## Strain along [001] under uniaxial stress as a handle on the volume per atom of AlAs (zinc blende)

Here's a search for the strain along [001] under uniaxial stress at which AlAs (zinc blende) has a volume per atom of 23.92 Å³ (tolerance 0.03 Å³). All runs are LAK, done in VASP. For reference, the setup only allows runs at 0, +1.5, +3 and +4.5 %.

Starting at 0 %, the result is 23.54 Å³.

As the value is too low and stretching a crystal usually gives it more volume, the search shifts to +1.5 %. That run gave 23.68 Å³.

Going by a straight line through the previous two points, the target should be near +4.1 %. At +4.5 %, the nearest setting on offer, the result is 23.99 Å³.

The target lies between the results at +1.5 % and +4.5 %, so the next run is at +3 %, in between. It gives 23.83 Å³.

No setting hits the target here. +3 % and +4.5 % are neighbours, and 23.92 Å³ lies between their results, but neither lands within the tolerance. The closest is +4.5 %, with 23.99 Å³. A straight line between the two results reaches 23.92 Å³ at about +3.8 %.